**Which of the crystals of space group P-3m1 has the wanted transverse speed of sound**

The transverse speed of sound is to be 3.861 km/s, within 0.100 km/s, for one of 11 crystals of space group P-3m1. Candidates are calculated singly with PBEsol, using the unnamed code. Earlier calculations give the volume per atom of each candidate, listed below.

```json
[
  {"candidate": "LaSi2Ge2", "volume per atom (Å³)": 21.053},
  {"candidate": "Sc3CoCu2", "volume per atom (Å³)": 15.816},
  {"candidate": "Zr3C2N", "volume per atom (Å³)": 12.445},
  {"candidate": "TiNbN2", "volume per atom (Å³)": 9.888},
  {"candidate": "Ti3C2N", "volume per atom (Å³)": 9.694},
  {"candidate": "Ti3Al2Mo", "volume per atom (Å³)": 15.619},
  {"candidate": "AlAg", "volume per atom (Å³)": 16.325},
  {"candidate": "Hf3C2N", "volume per atom (Å³)": 11.990},
  {"candidate": "HfTa2C3", "volume per atom (Å³)": 11.322},
  {"candidate": "AgAuPd2Sn2", "volume per atom (Å³)": 17.605},
  {"candidate": "Zr2HfCN2", "volume per atom (Å³)": 12.010}
]
```

Earlier results for crystals of space group P-3m1 show that those with a larger volume per atom mostly have a lower transverse speed of sound. This guides the choice.

The first candidate is HfTa2C3. Its transverse speed of sound comes out at 4.009 km/s.

Too high, so Hf3C2N is tried next, with its larger volume per atom of 11.990 Å³. Result: 3.895 km/s.

We have found the crystal matching 3.861 km/s, after two runs.